The aim is to find the biaxial strain in the (010) plane at which Hf2SiSnO8 (Cmm2) has an in-plane stress of −8.43 GPa, to within 0.80 GPa. The runs use PBE in VASP 6.6.1. The available settings are -1.5, -0.75, +0.75 and +1.5 %, and no others.

Run one is at +1.5 % and yields 7.17 GPa. So far the result is too high. We know that more stretching needs more tensile stress. That points to −0.75 %, which gives −4.03 GPa. The last two runs, joined by a straight line, point to about −1.63 %. So the next run is at −1.5 %, the nearest setting available, and it gives −8.38 GPa. Good enough. The search is finished.

Here are the runs from this text, listed in order.

| strain (%) | in-plane stress (GPa) |
|---|---|
| 1.5 | 7.17 |
| −0.75 | −4.03 |
| −1.5 | −8.38 |